This page records a search among 12 crystals that contain germanium for an elastic constant C11 of 69 GPa, with a tolerance of 10 GPa. Each candidate is calculated in turn with PET-MAD-S 1.6 in UPET.

We already have the mean nearest-neighbour distances of all the candidates from earlier work:

| candidate | mean nearest-neighbour distance (Å) |
|---|---|
| GeSn3C2 (P3m1) | 2.259 |
| Al2Ga5Ge (P3m1) | 2.549 |
| Si4GePbN8 (R3m) | 1.881 |
| GeC (rock salt) | 2.168 |
| CuGeAsTe (R3m) | 2.452 |
| GePb3 (P-4m2) | 2.830 |
| Ge3Pb (P6_3mc) | 2.549 |
| Ga5GePb2 (P3m1) | 2.629 |
| NbRuGe (P-6m2) | 2.608 |
| GeSn5N8 (I-4) | 1.975 |
| Ti3AlGe (Pm-3m) | 2.523 |
| MgGeO3 (R-3) | 1.896 |

In earlier work on crystals that contain germanium, the elastic constant C11 has generally been lower where the mean nearest-neighbour distance is larger, so we pick candidates with that in mind. For GeSn3C2, the first candidate, the calculated elastic constant C11 is 149 GPa. The result is too high. Choosing a larger mean nearest-neighbour distance, we take CuGeAsTe, whose mean nearest-neighbour distance is 2.452 Å, and get 91 GPa. The last two results, taken on a straight line, reach the target at a mean nearest-neighbour distance of approximately 2.525 Å. The candidate closest to this value is Ti3AlGe (2.523 Å), for which the result is 254 GPa. For Ti3AlGe, the result moves away from the target, which the rule of thumb did not lead us to expect. Other factors besides the mean nearest-neighbour distance must play a part, so the search goes on. Since the value is too high, a crystal with a larger mean nearest-neighbour distance comes next. That is GePb3, at 2.830 Å, and it yields 58 GPa. Too low, then, so we look for a smaller mean nearest-neighbour distance and pick Ga5GePb2 (2.629 Å). The result is 72 GPa. This is the crystal we were looking for, so the search ends here.